The question is which of 10 crystals that contain arsenic has a Debye temperature within 9 K of 351 K. PET-OMAD-S calculations in UPET are done for one candidate at a time.

Known values of mean atomic mass for each candidate are given in the table.

| candidate | mean atomic mass (u) |
|---|---|
| Ga2AsN (P-4m2) | 57.1 |
| In3AgSbAsSe2 (Pmm2) | 100.9 |
| Al3SbAs2 (P3m1) | 58.8 |
| Al3Ga2InAs3P3 (P1) | 54.4 |
| CdHgAs2P2 (C2) | 87.5 |
| Sc6As2S (C2/m) | 50.2 |
| AlGa2As2P (Imm2) | 57.9 |
| Al2In2SbAs3 (Amm2) | 78.8 |
| TaVSi2As2 (P4mm) | 73.0 |
| Ta5SbAs3 (Cm) | 139.0 |

The choice was guided by earlier results for crystals that contain arsenic, in which a higher mean atomic mass mostly comes with a lower Debye temperature.

1. The first calculation is for CdHgAs2P2 and gives 208 K.
2. Because the result is too low, Sc6As2S is calculated next, as its mean atomic mass of 50.2 u is lower. It gives 405 K.
3. From the last two results, a linear estimate gives roughly 60.4 u for the mean atomic mass. The candidate left that comes nearest is Al3SbAs2 (58.8 u). It gives 328 K.
4. A straight line through the last two results puts the target at a mean atomic mass of about 56.2 u. Of the candidates left, Ga2AsN comes nearest, with 57.1 u, and it gives 425 K.
5. The value is above the target, and AlGa2As2P, with a higher mean atomic mass of 57.9 u, is tried next. It gives 350 K.

The result matches the target of 351 K, so this is the crystal sought. The search took five runs.